Finding the biaxial strain in the (001) plane that gives Ge2SnO6 (C2) the wanted volume per atom

Using r2SCAN in VASP, I search for the biaxial strain in the (001) plane at which the volume per atom of Ge2SnO6 (C2) equals 14.5 Å³, within 0.1 Å³. For this question, I am limited to -2.4, -1.2, 0, +1.2 and +2.4 %.

A run at 0 % comes first, and it yields 14.7 Å³. My result is too high at this point. Since stretching a crystal usually gives it more volume, the next setting should be −2.4 %. It gives 14.2 Å³. A linear estimate based on the last two runs gives about −1.0 %. Since −1.2 % is the nearest setting available, I run it and find 14.4 Å³. The result is close enough to the target, so I end the search after three runs.